# Which of the crystals of three elements has the wanted minimum optical phonon frequency

We searched 12 crystals of three elements for one with a minimum optical phonon frequency of 55.1 cm⁻¹, within 2.0 cm⁻¹, computing the minimum optical phonon frequency of each candidate in turn with SevenNet-0 in SevenNet. The bulk modulus of every candidate is available from earlier calculations and is collected here.

```
candidate        bulk modulus (GPa)
V4AlSe8 (F-43m)                  54
W2Si3Ge (Amm2)                  192
Fe2NiPt (Cmmm)                  112
Ti4TeO3 (P-6m2)                 163
Zr4AlPb (P-6m2)                  92
Mo2Si3Ge (Amm2)                 194
AlInS3 (R3c)                     76
NiIr3Si4 (Pm)                   170
ZrTa2Ga9 (C2/m)                 107
TiTaW2 (F-43m)                  234
TaW2C3 (P-6m2)                  334
Zn5Te4Se (R3m)                   45
```

In earlier results for crystals of three elements, the minimum optical phonon frequency was mostly higher where the bulk modulus was higher. The search uses this as a guide.

1. The first candidate is W2Si3Ge, whose minimum optical phonon frequency comes out as 66.6 cm⁻¹.
2. Too high, so a lower bulk modulus was needed next. Ti4TeO3, with a bulk modulus of 163 GPa, yields 55.4 cm⁻¹.

That is close enough to the target, 55.1 cm⁻¹, and the search ends with this crystal after two runs.